Films with (11-20) faces that contain arsenic selected by their electron affinity

We ask which of 14 films with (11-20) faces that contain arsenic has an electron affinity of 4.78 eV, within 0.05 eV. The electron affinity is calculated with LDA in SIESTA 5.4.2, one candidate at a time. The crystal structures entering these calculations had been relaxed with PBEsol in a prior step.

For each candidate, the table below lists the band gap obtained in earlier calculations.

```
candidate,crystal structure,film,band gap (eV)
Al3In2SbAs4(11-20),R3m,6.3 Å,0.342
InBAs2(11-20),R3m,5.7 Å,0.423
BaSrZnAs2(11-20),P3m1,8.7 Å,0.854
In3SbAs2(11-20),P3m1,6.6 Å,0.324
Al2SbAs(11-20),R3m,8.4 Å,0.852
In3Sb2As(11-20),P3m1,4.5 Å,1.248
AlGaAsN(11-20),P3m1,8.8 Å,0.495
Al4GaSb2As3(11-20),R3m,8.3 Å,0.848
In2AsP(11-20),R3m,10.6 Å,0.907
AlBAsN(11-20),R3m,8.1 Å,0.648
ZnGeAsP(11-20),R3m,3.9 Å,1.138
GaIn2AsP2(11-20),P3m1,6.2 Å,0.458
AlGaInAs3(11-20),P3m1,8.2 Å,1.105
Al2GaIn2As5(11-20),R3m,6.2 Å,0.333
```

Among films with (11-20) faces that contain arsenic, a larger band gap has mostly gone together with a smaller electron affinity in earlier results, and the search makes use of this.

1. Starting with InBAs2(11-20), we obtain an electron affinity of 3.94 eV.
2. That falls short of the target, which points to a smaller band gap. The next candidate is Al2GaIn2As5(11-20) (0.333 eV), and it yields 4.93 eV.
3. A straight line through the last two results puts the target at a band gap of about 0.347 eV. Among the remaining candidates, Al3In2SbAs4(11-20) comes nearest, at 0.342 eV, and it gives 4.90 eV.

The search can be summarised briefly. Its guiding rule and the values found so far indicate a band gap between 0.342 eV and 0.423 eV for the wanted crystal. No candidate left to try has a value in that window, and so the search concludes without a result. Across the three runs, the value nearest the mark was 4.90 eV, obtained for Al3In2SbAs4(11-20).